Finding a crystal with a given transverse speed of sound among crystals of space group Pm

Goal: one of 13 crystals of space group Pm with a transverse speed of sound of 2.717 km/s, within 0.070 km/s. Candidates are calculated singly with PBEsol in the unnamed code. The candidates and their known mean atomic mass are as follows.

```
candidate     mean atomic mass (u)
Si2GeSn3N8                    42.6
Ba4ClF7                       59.8
AlIn3N4                       53.4
Ti2Al3Ag3                     62.5
Mg4TeS3                       40.1
Cs3RbPb4Br12                 113.6
Ga7BN8                        38.2
GaIn3AsP3                     72.8
La2Br5Cl                      89.1
WMoSn2O10                     48.4
Y2ScGaN4                      43.6
Ge2SnN4                       45.7
ScIn3N4                       55.7
```

For crystals of space group Pm, earlier results link a higher mean atomic mass to a lower value of transverse speed of sound in most cases. I pick candidates with this in mind. For GaIn3AsP3, the first candidate, the transverse speed of sound comes out as 2.631 km/s. The result is below the target. Next is Ti2Al3Ag3, with a lower mean atomic mass of 62.5 u, which gives 2.672 km/s. The result lies within the tolerance, so this crystal is the one sought.